Finding the share of Ti replaced by Sn that gives TiO2 (rutile) a set electronic permittivity

At which share of Ti replaced by Sn would the electronic permittivity of TiO2 (rutile) come to 6.0, within 0.1? We answered this with PBEsol runs in the unnamed code. The available runs covered 0, 25, 50 and 75 % and no other settings.

The search began at 25 %, with a result of 6.8. Too high, with no direction known from one run: the next run was at 0 % and gave 7.9.

Following a straight line through the previous two runs to about 43 %, we ran at the nearest setting, 50 %, and obtained 6.0. This met the target of 6.0 within the tolerance after three runs in total.